This section looks for the share of As replaced by P that gives Ga7Sb3As4 (R3) a maximum zone-centre vibration frequency of 336.8 cm⁻¹, within 4.0 cm⁻¹. All runs use PET-OMAD-S in UPET. Calculations are available only at 0, 25, 50, 75 and 100 %.

The first run is at 100 %. It gives 352.2 cm⁻¹. The first run used an extreme setting. Its value was too high. Only settings on one side remain. The next run uses 75 %. It gives 348.1 cm⁻¹. By a straight line through the last two results, the target lies at about 6 %. Of the available settings, 0 % is nearest. It yields 248.3 cm⁻¹.

The runs at 0 % and 75 % lie on either side of the target. A run at 50 % follows. Its result is 343.6 cm⁻¹. The target lies between the results at 0 % and 50 %. The next run is at 25 %, between the two. It gives 334.2 cm⁻¹. The target of 336.8 cm⁻¹ is reached within the tolerance. The search ends after five runs.